The lattice parameter b of H2C6S2I2O (P-1) as a function of pressure

We seek the pressure for which the calculated lattice parameter b of H2C6S2I2O (P-1) equals 7.0559 Å within 0.0300 Å. All runs use rVV10 in VASP 6.6.1. The admissible settings are 0, 1.5, 3 and 4.5 GPa, and no values between them are computed.

The search starts at 4.5 GPa. The result there is 6.9260 Å. Result so far: too low. Physical basis for the next step: pressure usually shortens the lattice parameters. Next setting: 3 GPa, giving 7.0581 Å. The result lies within the tolerance of the target value, and the search stops after two runs.